For Si3Ge3N8 (R3), the strain along [0001] under uniaxial stress is varied until the minimum direct gap comes to 4.1 eV within 0.1 eV. Runs use VASP 6.6.1 with HSE06. Before these calculations, each structure was relaxed with PBEsol. The available settings are 0, +1.5, +3 and +4.5 %. Runs at other settings are not possible.

At 0 %, the first calculation gives 4.6 eV.

Result of the first run, at the edge of the range: too high. The search therefore moves to the only side left and runs +1.5 %, obtaining 4.5 eV.

The last step moved toward the target without reaching it. At +3 %, further on, the result is 4.3 eV.

The last two runs give a linear estimate of about +4.5 %, so the next run is at +4.5 %, the nearest available setting. It gives 4.1 eV.

The result lies within the tolerance of the target, and the search stops after four runs.